**Locating a chosen surface energy among films with (10-10) faces**

The task is to find, among 10 films with (10-10) faces, one whose surface energy is 0.58 J/m² within 0.05 J/m². Candidates are calculated one by one with MACE-MPA-0+D3(BJ), using MACE.

Earlier calculations give the mean nearest-neighbour distance of each candidate, as listed in the following table.

\begin{tabular}{lrrr}
\hline
candidate & crystal structure & film & mean nearest-neighbour distance (Å) \\
\hline
ZnO(10-10) & wurtzite & 11.2 Å & 1.944 \\
AlN(10-10) & wurtzite & 8.1 Å & 1.833 \\
AlIn5N6(10-10) & P31m & 15.6 Å & 2.043 \\
YAuO2(10-10) & P6\_3/mmc & 15.3 Å & 2.086 \\
CdTe(10-10) & wurtzite & 12.1 Å & 2.800 \\
LaCuO2(10-10) & R-3m & 7.8 Å & 1.900 \\
AlInCu2O4(10-10) & P-3m1 & 8.0 Å & 1.894 \\
ScInO3(10-10) & P6\_3/mmc & 9.0 Å & 2.075 \\
BaNaP(10-10) & P-62m & 13.6 Å & 3.009 \\
Al3GaIn2N6(10-10) & P31m & 9.9 Å & 1.911 \\
\hline
\end{tabular}

Earlier results for films with (10-10) faces show that those with a larger mean nearest-neighbour distance mostly have a lower surface energy. This trend guides the choice of candidates. The first candidate is Al3GaIn2N6(10-10), whose surface energy comes out at 1.84 J/m². Since the value exceeds the target, the search moves to CdTe(10-10), whose mean nearest-neighbour distance of 2.800 Å is larger. Its result is 0.30 J/m². Being too low, the value points to a smaller mean nearest-neighbour distance. Accordingly, ScInO3(10-10) (2.075 Å) is calculated next, giving 1.36 J/m². The result lies above the target. The next candidate therefore has a larger mean nearest-neighbour distance, namely YAuO2(10-10) at 2.086 Å, and gives 1.03 J/m². In this case the search yields no crystal that meets the requirement. According to the calculations and the rule that directed the choice of candidates, the mean nearest-neighbour distance sought lies between 2.086 Å and 2.800 Å. None of the untried crystals has a value there. The closest of the results, 0.30 J/m², was obtained for CdTe(10-10) in the course of four runs.